Calculations with UPET 0.3.1 at the PET-OMat-S level are used to find the share of Si replaced by Sn at which Si (diamond) has a mean nearest-neighbour distance of 2.4059 Å ± 0.0200 Å. The data set contains runs at 0, 12.5, 62.5, 75 and 100 % and at no other settings.

Starting value: 2.7175 Å at 75 %.

This is too high. A single run does not show which direction lowers the value, so a second run is made at 12.5 %. It gives 2.4110 Å.

The result matches 2.4059 Å within the tolerance. The search ends after two runs.